From 12 crystals of three elements, find one with an effective hole mass of 0.950 mₑ, to within 0.050 mₑ. Candidates are calculated singly with PBEsol in Quantum ESPRESSO 7.5.

Known minimum direct gaps of the candidates, from earlier calculations, are listed below.

```
candidate     structure  minimum direct gap (eV)
Mg3Br4F2         I4/mmm                     3.31
ScCuS2             P3m1                     1.48
Ca2ZrO4          I4/mmm                     3.35
VCoSi      half-Heusler                     1.02
ZnCdSe2           P-4m2                     0.70
Al4GaAs5            R3m                     1.21
Al2HgTe4            I-4                     1.13
NaTaO2         P6_3/mmc                     1.35
PbPTe3           P2_1/c                     0.61
HfZnN2             R-3m                     2.63
Si2SnC3          Cmc2_1                     2.45
RbLaSe2            R-3m                     2.46
```

To choose the next candidate, use the trend seen earlier for crystals of three elements: those with a larger minimum direct gap mostly have a larger effective hole mass. The first candidate is ScCuS2, with an effective hole mass of 0.403 mₑ. The result lies below the target, so HfZnN2, whose minimum direct gap is larger at 2.63 eV, is tried. It gives 0.587 mₑ. Below the target: a larger minimum direct gap is needed, and Ca2ZrO4, at 3.35 eV, gives 1.363 mₑ. That is too high, so a crystal with a smaller minimum direct gap comes next: Mg3Br4F2, with a minimum direct gap of 3.31 eV. It gives 1.340 mₑ. Answer: none of the remaining candidates. To reach the target of 0.950 mₑ, the wanted crystal would need a minimum direct gap from 2.63 eV to 3.31 eV, judging by the results so far and the rule used in the search. No untried candidate lies in that range. The nearest result came from HfZnN2, at 0.587 mₑ.